We look for a crystal among 12 crystals of 5 elements with a minimum direct gap of 1.564 eV, to within 0.100 eV. Each candidate is calculated separately, using PBEsol in VASP.

Earlier calculations give the mean nearest-neighbour distance of each candidate, listed in the table below.

```
candidate      structure  mean nearest-neighbour distance (Å)
BaSrZrHfO6         F-43m                                 2.24
CsKAgBiBr6         F-43m                                 2.99
K2Li8TaNbO10          P1                                 1.99
AlGa2In3As3P3         Cm                                 2.47
Rb2Ti2Cu2PN3        Fmm2                                 2.19
Al3Ga3Sb2As3P         Cm                                 2.45
KBe2BBr2O3           R32                                 1.83
ZnCu2SiSe2S2          C2                                 2.24
CaZrTiPbO6            Pm                                 2.01
BaCaWMoO8            I-4                                 1.92
HfSi2Ge4SnO16       C2/m                                 1.87
BaMgHfTiO6         F-43m                                 2.13
```

For crystals of 5 elements, earlier results suggest that the minimum direct gap is mostly smaller when the mean nearest-neighbour distance is larger. The choice of candidates follows this trend.

We start with ZnCu2SiSe2S2, which gives 0.824 eV. Since the value is too low, we pick BaMgHfTiO6, whose mean nearest-neighbour distance is smaller at 2.13 Å. The calculation gives 1.519 eV. This is the crystal the search was looking for.